Which of 15 crystals of space group P6_3/mmc has a maximum zone-centre phonon frequency without LO shift of 171.2 cm⁻¹, within 30.0 cm⁻¹? The maximum zone-centre phonon frequency without LO shift is calculated with LDA in VASP, one candidate at a time.

The table gives the mean nearest-neighbour distance of the candidates, known from earlier calculations.

```
candidate  mean nearest-neighbour distance (Å)
Si                                        2.34
BaS                                       3.04
Al                                        2.82
InTe                                      2.78
Li3N                                      2.01
LiGaO2                                    1.81
MoS2                                      2.38
ScInSe3                                   2.62
LiO                                       1.76
MgO                                       2.00
AlCuO2                                    1.85
LiScO2                                    1.83
ScInS3                                    2.50
Na2MgHg                                   2.96
ScInO3                                    2.06
```

The search is guided by a trend seen in earlier results for crystals of space group P6_3/mmc: where the mean nearest-neighbour distance is larger, the maximum zone-centre phonon frequency without LO shift is mostly lower. The first candidate is AlCuO2, with a maximum zone-centre phonon frequency without LO shift of 857.6 cm⁻¹. Since the value lies above the target, Na2MgHg is chosen next for its larger mean nearest-neighbour distance of 2.96 Å. It yields 211.1 cm⁻¹. A straight line through the two latest results gives about 3.03 Å for the mean nearest-neighbour distance. The nearest candidate left, BaS at 3.04 Å, gives 191.9 cm⁻¹. This crystal meets the target of 171.2 cm⁻¹ within the tolerance and is the one that was looked for.